This search finds the thickness of a film with (110) faces that gives BeSe (zinc blende) an ionisation energy of 6.074 eV, within 0.020 eV. Each run is a PBE+rVV10L calculation in VASP 6.6.1. Before these calculations, all structures had been relaxed with PBEsol. The accessible settings are limited to 3.6, 5.4, 7.3 and 9.1 Å.

The search starts at 9.1 Å, which gives 5.961 eV.

An extreme setting was tried first and returned a value below the target. The search continues on the one side left, with 5.4 Å, which gives 6.067 eV.

The value falls within the tolerance, and no further runs are needed.